The question is which of the 11 crystals of two elements reaches a maximum zone-centre phonon frequency without LO shift of 241 cm⁻¹ within 30 cm⁻¹. Each candidate gets its own calculation with PBEsol in the unnamed code.

The mean nearest-neighbour distance of each candidate is known from earlier calculations. The table lists it.

```
candidate,structure,mean nearest-neighbour distance (Å)
ZnSe,P6_3mc,2.439
SiO2,C222_1,1.614
HfO2,fluorite,2.184
CdSe,zinc blende,2.633
MgO,rock salt,2.107
CuP2,P2_1/c,2.209
GeSn,P-6m2,2.616
Al4C3,R-3m,1.965
AmO2,fluorite,2.307
BeTe,zinc blende,2.427
Ag2O,antifluorite,2.449
```

Earlier results on crystals of two elements give a trend. Where the mean nearest-neighbour distance is larger, the maximum zone-centre phonon frequency without LO shift is mostly lower. The choice of candidate follows it. The search starts with BeTe, whose maximum zone-centre phonon frequency without LO shift is 470 cm⁻¹. The result lies above the target. Next is CdSe, with a larger mean nearest-neighbour distance of 2.633 Å. It gives 167 cm⁻¹. A linear estimate from the last two results gives a mean nearest-neighbour distance of about 2.583 Å. The nearest remaining candidate is GeSn, with 2.616 Å. Its result is 247 cm⁻¹. This is the crystal sought. The search took three runs.